To identify which of 8 films that contain yttrium had a surface energy of 1.27 J/m² within 0.02 J/m², the candidates were calculated individually with LDA in VASP 6.6.1. Previously calculated values of the mean nearest-neighbour distance for the candidates were as follows.

```
candidate      crystal structure    film  mean nearest-neighbour distance (Å)
YClO(101)                 P4/nmm  13.2 Å                               2.3862
LaY(11-20)               WC type   8.9 Å                               3.4266
LuYN2(110)                P4/mmm   4.7 Å                               2.2102
LaYSc2O6(010)                 Cm   5.1 Å                               2.0243
YSc2N3(10-10)              P-3m1  11.2 Å                               2.1191
YAlO3(11-20)                P3m1   8.3 Å                               1.8659
YAgSe2(11-20)               P3m1   4.1 Å                               2.5767
LaYO3(010)                P2_1/m   5.6 Å                               2.1844
```

For films that contain yttrium, previous results indicated that the mean nearest-neighbour distance and the surface energy mostly moved in opposite directions, those with a larger mean nearest-neighbour distance having a lower surface energy. This informed the selection.

Starting with YAgSe2(11-20), the calculation gave 0.55 J/m². To raise the result, a candidate with a smaller mean nearest-neighbour distance was selected, namely LaYO3(010) (2.1844 Å). It gave 1.45 J/m². A straight line through the last two results put the target at a mean nearest-neighbour distance of about 2.2629 Å. Of the candidates left, LuYN2(110) came nearest, at 2.2102 Å, and it gave 1.28 J/m². The value agreed with the target of 1.27 J/m², so this crystal was taken as the one sought.